Our aim is a density of 7.446 g/cm³ for MnFeNi2P2 (Pmn2_1), within 0.010 g/cm³. The setting to vary is the biaxial strain in the (001) plane, and each run is a PBEsol calculation in Quantum ESPRESSO. Runs can be done at -1, 0, +1 and +2 %, but not at any setting in between or beyond.

The first run, at 0 %, gives 7.540 g/cm³.

Physics helps here: stretching a crystal usually lowers its density. As the current value is too high, we move to +1 %. The result is 7.452 g/cm³. With 7.452 g/cm³ at +1 %, the target of 7.446 g/cm³ is met after two runs.